**Effect of pressure on the Fermi velocity of VPt (Pmma)**

Goal: find the pressure at which VPt (Pmma) has a Fermi velocity of 3.31 ×10⁵ m/s, within 0.01 ×10⁵ m/s. We use r2SCAN calculations in GPAW 26.7.0. Values are available at 0, 2.5, 5 and 10 GPa. Other settings have no entries.

First run: at 0 GPa, 3.23 ×10⁵ m/s. At the end setting of the first run, the value was too low. So the search can only move one way. 2.5 GPa comes next, with a result of 3.27 ×10⁵ m/s. The last two runs give a linear estimate of about 5.0 GPa. The next run is at 5 GPa, the nearest available setting. It gives 3.31 ×10⁵ m/s. This is close enough to 3.31 ×10⁵ m/s. The search is complete.